## Target density in crystals of space group P6/mmm

The question is which of 11 crystals of space group P6/mmm reaches a density of 3.044 g/cm³, with a tolerance of 0.200 g/cm³. Candidates are calculated individually with PBE in VASP. For each candidate, the mean atomic mass is available in advance:

| candidate | mean atomic mass (u) |
|---|---|
| ZrNb2N3 | 53 |
| Ru2Os | 131 |
| Bi3Br4 | 135 |
| Nb2SiO3 | 44 |
| Si2F | 25 |
| K2Nb2O | 56 |
| TaAl5B | 47 |
| HfC | 95 |
| IrB6 | 37 |
| SiSn2 | 89 |
| Li2ZrO2 | 27 |

In earlier results for crystals of space group P6/mmm, the mean atomic mass and the density mostly rise together: a higher mean atomic mass comes with a higher density. This is used to select candidates. For the first candidate, SiSn2, the density comes out as 6.050 g/cm³. To bring the value down, K2Nb2O is calculated next, with a lower mean atomic mass of 56 u. It yields 2.910 g/cm³. This is within the tolerance. The search ends after two runs with this crystal.